The target is an electronic permittivity of 6.59 for BaSrTi2O6 (P4/mmm), within 0.01, and the setting to be found is the biaxial strain in the (100) plane. All runs use PBEsol in VASP. Runs are possible at -1.2, 0, +1.2 and +2.4 % and at no other setting.

Starting at 0 %, the calculation gives 6.56.

That is below the target, but one point does not tell which way to go. A run at +1.2 % gives 6.59. With this result inside the tolerance, the search for 6.59 is complete after two runs.